Calculations with PBE in VASP were used to find the share of Al replaced by In that brings the density of Al3Ni (R-3m) to 5.50 g/cm³ within 0.20 g/cm³. Within this data set, the setting takes the values 0, 33.3, 50, 83.3 and 100 % only.

Starting at 50 %, the calculation gives 6.17 g/cm³. This is above the target. A single run does not show which direction to take, so a second run was made at 0 %, giving 3.98 g/cm³. From a straight line through the previous two runs, the target is expected at about 35 %. The next run was therefore made at 33.3 % and gives 5.57 g/cm³. This meets the target within the tolerance, so the search terminates.